Screening crystals that contain tin for a given maximum atomic spin moment

The question was which of these 15 crystals that contain tin reaches a maximum atomic spin moment of 0.71 μB, give or take 0.03 μB. I worked through them one by one with PBE+D3(BJ) in the unnamed code.

The table below lists the volume per atom of each candidate, which I took from earlier calculations.

| candidate | volume per atom (Å³) |
|---|---|
| VMo2SnS8 (P-6m2) | 18.186 |
| VSnS4 (P-3m1) | 19.652 |
| VSnSe4 (P2/m) | 22.378 |
| VSnSe4 (P-3m1) | 22.382 |
| V2Sn2SeS7 (P3m1) | 19.946 |
| TaRe2SnSe3S5 (P3m1) | 19.757 |
| VSn3S8 (Pmm2) | 20.460 |
| TiVSnS6 (Cm) | 18.957 |
| VSnSeS3 (P2_1/m) | 20.392 |
| VSnTe4 (P2/m) | 27.549 |
| VSnSe4 (P3m1) | 22.614 |
| VSn4S10 (C2/m) | 21.542 |
| VSnS4 (C2/m) | 19.548 |
| CuSnO2 (Imma) | 16.711 |
| VSnTe4 (P3m1) | 27.659 |

I chose with one rule in mind: for crystals that contain tin, earlier results show the volume per atom and the maximum atomic spin moment mostly rise together, so a larger volume per atom points to a larger maximum atomic spin moment.

I started with TiVSnS6, whose maximum atomic spin moment came out at 0.65 μB.

As the last result was too low, the search moved to a larger volume per atom and took VSnS4 (C2/m) (19.548 Å³), giving 0.71 μB.

That makes this the crystal I was after, matching 0.71 μB closely enough.